## Biaxial strain in the (0001) plane required for a given density of states near the Fermi level of Ta3AlC2 (P6_3/mmc)

This search looks for the biaxial strain in the (0001) plane that gives Ta3AlC2 (P6_3/mmc) a density of states near the Fermi level of 0.239 states/eV per atom, allowing 0.006 states/eV per atom. All runs are done in VASP with r2SCAN. Runs are possible only at the following settings: 0, +1.2, +2.4 and +3.6 %.

At 0 %, the first calculation yields 0.172 states/eV per atom. The first run used the outermost setting and gave a value that is too low. Only settings on one side remain, so the next run uses +1.2 %. It gives 0.204 states/eV per atom. A straight line through the last two runs reaches the target at about +2.5 %. The nearest available setting is +2.4 %, which gives 0.241 states/eV per atom. The result matches 0.239 states/eV per atom within the tolerance. The search ends here.